We determine at what strain along [001] under uniaxial stress the volume per atom of NaLi2F3 (I4/mmm) comes to 10.40 Å³ within a tolerance of 0.01 Å³. The calculations are carried out with SevenNet-l3i5 in SevenNet. Runs are available at -2, -1, 0, +1 and +2 % and at no other setting.

A first calculation at 0 % gives a value of 10.30 Å³. As the current result is too low and stretching a crystal usually gives it more volume, the search continues on the side this indicates, with +1 %. That run gives 10.35 Å³.

Drawing a straight line through the two most recent results, we estimate that the target is reached near +2.0 %. We therefore run at +2 %, the closest available setting, and obtain 10.40 Å³. The run at +2 % gives 10.40 Å³, which is within the tolerance, so the search is complete after three runs.

The complete sequence of runs, from the first to the last, is given in the following table.

```
strain (%)  volume per atom (Å³)
0                          10.30
1                          10.35
2                          10.40
```